**Tuning the density of Ta2NbN3 (P-62m) by share of Ta replaced by V**

Task: find the share of Ta replaced by V at which Ta2NbN3 (P-62m) has a density of 10.417 g/cm³ (tolerance 0.300 g/cm³). Calculations are run with PBE in SIESTA 5.4.2. Only the settings 0, 25, 50, 75 and 100 % are available for calculation.

The first run is made at 75 %. Result: 7.841 g/cm³. Result too low. A second setting, 100 %, is tested to fix the direction. It gives 6.401 g/cm³.

The linear estimate is about 30 %. Nearest setting: 25 %. Result: 10.572 g/cm³. The result lies within the tolerance of the target, so the search was ended after three runs.

A record of all runs, in chronological order, is given below.

```json
[
  {"share replaced (%)": 75, "density (g/cm³)": 7.841},
  {"share replaced (%)": 100, "density (g/cm³)": 6.401},
  {"share replaced (%)": 25, "density (g/cm³)": 10.572}
]
```